This part concerns MnZnS2 (Cm). Using PBEsol calculations in Quantum ESPRESSO 7.5, I search for the biaxial strain in the (010) plane at which its maximum atomic spin moment is 3.744 μB, give or take 0.005 μB. I have set up calculations at -2, -1, 0, +1 and +2 % only. Settings between these values are not possible.

I started at 0 %, which gives 3.769 μB.

The value is too high so far. With only one point the direction is unknown, so next I calculated at +1 % and got 3.796 μB.

Drawing a straight line through the last two results, I estimate the target at roughly -0.9 %. I ran the closest available setting, -1 %, and got 3.743 μB.

This result lies within the tolerance, and I ended the search at this point.

The runs described in this report are summarised below in the order they were made.

| strain (%) | max. spin moment of an atom (μB) |
|---|---|
| 0 | 3.769 |
| 1 | 3.796 |
| -1 | 3.743 |